One at a time, 10 crystals that contain sodium are examined with PBE+D3(BJ) in Quantum ESPRESSO to find a crystal whose band gap comes to 2.84 eV, within 0.20 eV. The crystal structures used here had previously been relaxed with r2SCAN.

Each candidate's mean atomic mass is known from the outset and appears in the table below.

| candidate | mean atomic mass (u) |
|---|---|
| BaNaLaTeO6 (F-43m) | 52 |
| NaBiO2 (I4_1/amd) | 66 |
| NaNO2 (Imm2) | 17 |
| Na6ZnSn2 (C2/m) | 49 |
| Na3Sb (P6_3/mmc) | 48 |
| NaBiSO (I4_1md) | 70 |
| NaHSO4 (P2_1/c) | 17 |
| NaBiS2 (I4_1/amd) | 74 |
| NaAlSi2O6 (C2/c) | 20 |
| Na2CO3 (P6_3/mmc) | 18 |

Previous results for crystals that contain sodium reveal that the mean atomic mass and the band gap tend to move in opposite directions, those with a higher mean atomic mass mostly having a smaller band gap. This helps to narrow the search.

Calculated first, NaBiS2 has a band gap of 0.87 eV. Too low, then. Moving to a lower mean atomic mass leads to BaNaLaTeO6 (52 u), for which the calculation returns 2.89 eV. This crystal fulfils the requirement, and no further candidates need to be examined.